## Finding a crystal with a target volume per atom among crystals that contain molybdenum

We have 13 crystals that contain molybdenum and want one with a volume per atom of 14.250 Å³, give or take 0.300 Å³. Each candidate gets its own r2SCAN calculation in the unnamed code. The search can draw on the mean atomic mass, known for all candidates and listed below.

```
candidate,structure,mean atomic mass (u)
TiMoSi2Ge2,F222,57.54
W2Mo3,Fmmm,131.11
Ti4Mo3N7,C2/m,41.24
WMo,Pmm2,139.90
TiMoPb2O6,I4/m,65.42
MoO3,P6/mmm,35.99
Co3Ru3WMo,Pm,94.97
Mo2C,CdI2 type,67.97
VMo7,P4/mmm,90.32
MoO2,fluorite,42.65
Ti2RuMo,Heusler,73.19
Nb5Mo3,P4/mmm,94.05
TiMoGe,P3m1,72.15
```

The search draws on a trend in earlier results for crystals that contain molybdenum. Those with a higher mean atomic mass mostly show a larger volume per atom. The search starts with Nb5Mo3. Its volume per atom is 17.004 Å³. Too high. We turn to TiMoSi2Ge2, whose mean atomic mass is lower at 57.54 u, and obtain 14.582 Å³. A straight line through the last two results puts the target at a mean atomic mass of about 52.54 u. Of the remaining candidates, MoO2 comes nearest with 42.65 u, and it gives 9.948 Å³. The search rule and the data collected over three runs agree on where to look: a mean atomic mass between 42.65 u and 57.54 u. The list of untried candidates, however, holds nothing in that interval, and the search ends there. Of all the crystals tested, TiMoSi2Ge2 comes closest, with 14.582 Å³.